For K4PbO4 (P-1), we seek the pressure giving a lattice parameter c of 9.746 Å, with a tolerance of 0.008 Å, from PBEsol calculations carried out in Quantum ESPRESSO. Calculations are available only at 0, 0.5, 1 and 1.5 GPa.

The first run, at 1.5 GPa, gives 9.688 Å. The value so far is too low. Since pressure usually shortens the lattice parameters, the next run used 0.5 GPa, which gave 9.810 Å. A straight line through the two most recent points meets the target near 1.02 GPa. The run at 1 GPa, the nearest possible setting, yields 9.742 Å. The result meets the target of 9.746 Å within the tolerance, ending the search after three runs.